At which strain along [0001] under uniaxial stress does the volume per atom of Ca2HN (P-3m1) come to 15.606 Å³, within 0.030 Å³? Calculations with PET-OMat-S+D3(BJ) in UPET are used to answer this. Calculations are available only at the following settings: -3, -2, -1 and 0 %.

Starting at -2 %, the calculation returns 15.395 Å³.
It is known that stretching a crystal usually gives it more volume. As the value was too low, the search moved to 0 %, and the result was 15.702 Å³.
From a straight line through the two latest runs, the target lies at about -0.6 %. The nearest setting available is -1 %. It gives 15.546 Å³.
The target of 15.606 Å³ falls between the results for -1 % and 0 %, which are neighbouring settings. Both results miss it by more than the tolerance. The nearest is -1 %, which gives 15.546 Å³. On a straight line between the two, the target corresponds to roughly -0.6 %.